Searching crystals that contain calcium for a given formation energy

The target is a formation energy of -2.3636 eV/atom, with a tolerance of 0.0800 eV/atom, among 10 crystals that contain calcium. Each candidate is calculated separately with PBE in CP2K.

The table lists the mean nearest-neighbour distance for each candidate, as obtained in earlier calculations.

```
candidate  structure  mean nearest-neighbour distance (Å)
CaRhSO2       P4/mmm                               2.2320
Ca2TaBiO6     P4/mmm                               2.2293
CaZnAsI          R3m                               2.8009
CaSn2PbO6     P4/mmm                               2.2226
Ca3Se2S         P3m1                               2.9330
Ca2MgF6        P-3m1                               2.2557
BaCaTi2O6       Amm2                               2.0266
Ca4SnBi         P4mm                               3.2371
BaCaTi2O6     P4/mmm                               2.1256
SrCaRu2O6       Amm2                               2.1001
```

In earlier results for crystals that contain calcium, the mean nearest-neighbour distance and the formation energy mostly rise together. A larger mean nearest-neighbour distance therefore points to a higher formation energy, and that guides the choice.

The first candidate is CaZnAsI, with a formation energy of -0.9954 eV/atom. That is too high, so the next pick has a smaller mean nearest-neighbour distance: CaSn2PbO6, with 2.2226 Å. It gives -1.5625 eV/atom. Too high. The next candidate is BaCaTi2O6 (Amm2), whose mean nearest-neighbour distance is smaller at 2.0266 Å, and it gives -3.1024 eV/atom. A linear estimate from the last two points places the target near a mean nearest-neighbour distance of 2.1206 Å. The nearest candidate left is BaCaTi2O6 (P4/mmm) (2.1256 Å), which gives -3.0924 eV/atom. The closest we got was -3.0924 eV/atom for BaCaTi2O6 (P4/mmm). Based on the computed values and the rule the search followed, the mean nearest-neighbour distance we are looking for should lie between 2.1256 Å and 2.2226 Å. There is no untried candidate in that range, so the search stops here.